A target electron affinity among films that contain selenium

Here the target is an electron affinity of 4.198 eV, within 0.080 eV. There are 14 films that contain selenium to choose from. We work through them one at a time with PBE in VASP 6.6.1. We start from known values. Earlier calculations give the band gap listed here for each candidate.

| candidate | crystal structure | film | band gap (eV) |
|---|---|---|---|
| Sb4Te5Se(010) | Cm | 8.5 Å | 0.9 |
| Zn2CdSe3(010) | Imm2 | 6.2 Å | 1.7 |
| Sb4Te3Se3(010) | C2/m | 4.1 Å | 1.5 |
| Hg2TeSe(11-20) | P3m1 | 4.6 Å | 1.5 |
| HgCdSe2(110) | Pmn2_1 | 11.4 Å | 0.7 |
| MgPbSeS(11-20) | R3m | 4.0 Å | 2.5 |
| GaInSe3(11-20) | R3c | 3.4 Å | 0.6 |
| Ge2Sn2Te3Se(010) | Cm | 4.3 Å | 0.7 |
| Cd3Se2S(100) | Imm2 | 4.3 Å | 2.0 |
| CsRbAu2Se2(010) | – | 11 Å, Rb at the surface | 1.5 |
| Cd2TeSe(11-20) | P3m1 | 6.8 Å | 1.7 |
| CdSe(110) | zinc blende | 13.1 Å | 1.1 |
| ZnCdSe2(11-20) | R3m | 6.3 Å | 1.6 |
| InCuSeS(010) | Cc | 4.1 Å | 1.3 |

Earlier work on films that contain selenium helps here. In those crystals, the electron affinity mostly falls as the band gap rises. So we pick candidates accordingly.

Start with Hg2TeSe(11-20). The calculated electron affinity is 3.900 eV. Too low. The next candidate should have a smaller band gap. We take InCuSeS(010) (1.3 eV), which gives 4.042 eV. The last two results, joined by a straight line, point to a band gap of roughly 1.1 eV. Next: CdSe(110) (1.1 eV), result 4.571 eV. The search ends here without a match. The results so far and the rule behind the search suggest that the wanted crystal should have a band gap between 1.1 eV and 1.3 eV. None of the untried candidates falls in that range. The closest result was that of InCuSeS(010), at 4.042 eV.